Locating the biaxial strain in the (0001) plane that yields the required strain normal to the plane in AlGa3InSb5 (R3m)

The strain normal to the plane of AlGa3InSb5 (R3m) is calculated at several values of biaxial strain in the (0001) plane with revTPSS in VASP, until it reaches 1.1 % to within 0.1 %. Calculations are available only at -2, -1, +1 and +2 %.

The first run, at +1 %, gives -0.5 %. At this stage the result is too low. It is known that a crystal that is stretched in a plane usually gets thinner across it, so the search moved to -1 %, which gave 0.5 %.

A straight line through the last two runs reaches the target at about -2.2 %. The nearest available setting is -2 %, which gives 1.1 %. This lies within the tolerance, so the search ends here.

All runs described above are listed below in the order in which they were carried out.

```
strain (%)  normal strain (%)
1                        -0.5
-1                        0.5
-2                        1.1
```